### The ionisation energy of films with (001) faces that contain oxygen and a search for a target value

The task is to find, among 14 films with (001) faces that contain oxygen, a crystal with an ionisation energy of 5.103 eV. The tolerance is 0.200 eV. The calculations use PBEsol in Quantum ESPRESSO, one candidate at a time.

The mean nearest-neighbour distance of every candidate is known from earlier calculations. It is shown below.

| candidate | crystal structure | film | mean nearest-neighbour distance (Å) |
|---|---|---|---|
| Mg2Cd3O5(001) | – | 12 Å, Mg at the surface | 2.20 |
| SiO2(001) | rutile | 4.0 Å | 1.66 |
| HfTiO4(001) | P2/c | 5.0 Å | 1.92 |
| NbAlO4(001) | C2/m | 6.2 Å | 1.86 |
| Hf2N2O(001) | C2/c | 4.8 Å | 1.97 |
| ZnO(001) | rock salt | 19.2 Å | 2.13 |
| AgReO4(001) | I4_1/a | 5.7 Å | 1.85 |
| Al4GeO8(001) | C2/m | 22.7 Å | 1.79 |
| TiO2(001) | Pnma | 13.5 Å | 1.83 |
| Sc2SnO5(001) | Cmcm | 10.4 Å | 1.99 |
| TiGeO4(001) | I4_1/a | 10.2 Å | 1.84 |
| SrHfO3(001) | Pnma | 8.6 Å | 2.09 |
| BaSrPdO3(001) | – | 13 Å, Ba at the surface | 2.20 |
| NaIO4(001) | I4_1/a | 11.7 Å | 1.91 |

Earlier results for films with (001) faces that contain oxygen help here. In them, mean nearest-neighbour distance and ionisation energy mostly move in opposite directions. The choice of candidate follows from this. The first crystal tried is Al4GeO8(001). The result is 6.659 eV. Since the result is too high, the next candidate has a larger mean nearest-neighbour distance. It is HfTiO4(001), whose mean nearest-neighbour distance is 1.92 Å. The calculation gives 6.056 eV. A linear estimate suggests a mean nearest-neighbour distance of about 2.13 Å. No remaining candidate is closer to this than ZnO(001), at 2.13 Å. The calculation gives 5.172 eV. The value meets the target of 5.103 eV. The search ends with this crystal.